Locating a target effective electron mass within crystals that contain indium

Among 14 crystals that contain indium, one with an effective electron mass of 0.226 mₑ, within 0.020 mₑ, is sought. The effective electron mass is calculated for one candidate at a time at the PBE level with GPAW. For each candidate, the minimum direct gap obtained in earlier calculations is summarised in the table below.

```json
[
  {"candidate": "Cs2NaInF6 (Fm-3m)", "minimum direct gap (eV)": 5.374},
  {"candidate": "In2BAsP2 (Imm2)", "minimum direct gap (eV)": 0.507},
  {"candidate": "In2Ag4BrCl5 (P3m1)", "minimum direct gap (eV)": 1.465},
  {"candidate": "LiInTe2 (I4/mcm)", "minimum direct gap (eV)": 0.603},
  {"candidate": "Lu3InO6 (Pm)", "minimum direct gap (eV)": 2.075},
  {"candidate": "AlInS3 (R3c)", "minimum direct gap (eV)": 1.508},
  {"candidate": "Al4InSb5 (Imm2)", "minimum direct gap (eV)": 0.797},
  {"candidate": "Al2GaIn2As5 (Cm)", "minimum direct gap (eV)": 0.384},
  {"candidate": "Al2Ga3InN6 (Cm)", "minimum direct gap (eV)": 1.692},
  {"candidate": "Ga2InBiO6 (R3)", "minimum direct gap (eV)": 2.439},
  {"candidate": "Al2In2CdHgO8 (Pm)", "minimum direct gap (eV)": 0.577},
  {"candidate": "ScInF6 (P-3m1)", "minimum direct gap (eV)": 4.148},
  {"candidate": "InAgW2O8 (I-4)", "minimum direct gap (eV)": 0.843},
  {"candidate": "AlInCO (P6_3mc)", "minimum direct gap (eV)": 0.303}
]
```

Candidates are selected on the basis that, for crystals that contain indium, earlier results mostly link a larger minimum direct gap with a larger effective electron mass. Calculation of the first candidate, Al2In2CdHgO8, gives 0.183 mₑ. Since this result is too low, a crystal with a larger minimum direct gap is selected next: InAgW2O8, with 0.843 eV, which gives 0.779 mₑ. As the result is too high, LiInTe2 is calculated next, its minimum direct gap of 0.603 eV being smaller. It yields 0.216 mₑ. This result is within the tolerance, so this crystal was identified as the one sought.